We searched for the pressure that gave VFeNiSi (I-4m2) a volume per atom of 11.10 Å³, within 0.04 Å³. The calculations used PBE in VASP. We could run the calculations at 0, 4, 8, 12 and 16 GPa and at no other settings.

First we tried 16 GPa. That gave 10.76 Å³. So far the result was too low. It is known that pressure lowers the volume per atom. That pointed to 8 GPa as the next setting. The run gave 11.09 Å³. This was within the tolerance. The search stopped.